Which of 13 crystals of space group P-6m2 has a formation energy of −1.86 eV/atom, within 0.08 eV/atom? To answer this, I calculated the formation energy of one candidate after another with rSCAN in VASP 6.6.1. Each candidate's mean atomic mass is known in advance, as shown in the table below.

```
candidate  mean atomic mass (u)
Y2Be3As4                   56.1
Pd4GeSn                   102.8
LaYBe3As4                  61.6
ZrTiN2                     41.8
NaSr2AsI2                  87.8
CsSr2AsI2                 106.1
Pt4GeSn                   161.9
TaWSb2                    152.1
La2Be3As4                  67.2
NbWSb2                    130.1
KSr2AsI2                   90.5
WMoSb2                    130.8
RbSr2AsI2                  98.2
```

To choose among the candidates, I relied on earlier results for crystals of space group P-6m2: in these, the formation energy is mostly higher where the mean atomic mass is higher.

The formation energy of WMoSb2, the first candidate, is 0.47 eV/atom.

To bring the result down, I turned to ZrTiN2, which has a lower mean atomic mass of 41.8 u. Its result is −1.86 eV/atom.

The search therefore ends here, with this crystal as the one sought.